Which biaxial strain in the (11-20) plane gives InSb (wurtzite) a mean nearest-neighbour distance of 2.8764 Å within 0.0008 Å? Runs with PBE in VASP answer this. Calculations can be run at -1, -0.5, 0, +0.5 and +1 % and at no other settings.

The first run, at −1 %, gives 2.8558 Å.

Current value: too low. Because stretching a crystal usually moves its atoms apart, the search moves to 0 % and obtains 2.8711 Å.

The last two runs, joined by a straight line, put the target near +0.35 %. At +0.5 %, the closest setting available: 2.8749 Å.

The step helped but not enough. Continuing to +1 % gives 2.8787 Å.

Between +0.5 % and +1 % the result passes 2.8764 Å, but neither setting is close enough. Best available: +0.5 %, 2.8749 Å. Estimated crossing by linear interpolation: about +0.70 %.

The table lists every run in the order performed.

```
strain (%)  mean nearest-neighbour distance (Å)
−1                                       2.8558
0                                        2.8711
0.5                                      2.8749
1                                        2.8787
```